Which of 11 crystals of space group R-3m has a mean nearest-neighbour distance of 2.899 Å, within 0.040 Å? The mean nearest-neighbour distance is calculated with PBE in GPAW, one candidate at a time.

Below, the known mean atomic mass of each candidate is listed:

<table>
<tr><th>candidate</th><th>mean atomic mass (u)</th></tr>
<tr><td>Y4MgScIr2</td><td>101</td></tr>
<tr><td>CrAuO2</td><td>70</td></tr>
<tr><td>Ag2ICl</td><td>95</td></tr>
<tr><td>Na4BiSb3Se8</td><td>81</td></tr>
<tr><td>MnCdO2</td><td>50</td></tr>
<tr><td>AgSbF4</td><td>51</td></tr>
<tr><td>NiRuSi4</td><td>45</td></tr>
<tr><td>MgZnO2</td><td>30</td></tr>
<tr><td>SiC</td><td>20</td></tr>
<tr><td>FePt</td><td>125</td></tr>
<tr><td>Cs2HF</td><td>71</td></tr>
</table>

In earlier results for crystals of space group R-3m, crystals with a higher mean atomic mass mostly show a larger mean nearest-neighbour distance. That is the rule used here to select candidates.

First, Y4MgScIr2 is calculated, giving 3.038 Å. That is too high, so the next candidate should have a lower mean atomic mass: Ag2ICl, with 95 u. It gives 2.920 Å. Here the search ends, since this is the crystal we wanted.